The task is to find the strain along [001] under uniaxial stress that puts the density of Mg2ZnCd3S6 (P2/m) at 4.696 g/cm³, with a tolerance of 0.006 g/cm³. We calculate with r2SCAN, using VASP. The available settings are -3, -2, -1 and 0 %. There are no runs at any other setting.

First run, at −3 %: 4.747 g/cm³.

We know that stretching a crystal usually lowers its density. With the current value too high, that points to −2 %, and the run there gives 4.694 g/cm³.

That is within the tolerance, so the search stops here.

Exactly 4.696 g/cm³ lies at about −2.04 %, interpolated between runs.